Among 10 crystals of three elements, I searched for one with a bulk modulus of 162.9 GPa, within 7.0 GPa. The calculations used PET-OMAD-S in UPET 0.3.1, one candidate per run.

From earlier calculations we have the formation energy for each candidate:

\begin{tabular}{lr}
\hline
candidate & formation energy (eV/atom) \\
\hline
Al6Cu3Ir (P3m1) & -0.3816 \\
Al2PN (Cm) & -0.7543 \\
Al2AsP (F-43m) & -0.4926 \\
Hf5CN4 (I4/m) & -1.7979 \\
Ag6RhIr (P-6m2) & 0.3378 \\
Ti2Nb3Si3 (P6\_3/mcm) & -0.7621 \\
TaVN2 (P-6m2) & -1.3273 \\
MgAlAg2 (Heusler) & -0.1981 \\
ZrPtSi (half-Heusler) & -1.0618 \\
YIn4N5 (I4/m) & -0.2614 \\
\hline
\end{tabular}

The choice was guided by earlier results for crystals of three elements. In those, a higher formation energy mostly came with a lower bulk modulus.

I started with MgAlAg2, which gives 84.6 GPa. That is too low. So the next candidate has a lower formation energy: Ti2Nb3Si3, at -0.7621 eV/atom. It gives 156.6 GPa. So this is the crystal that meets 162.9 GPa.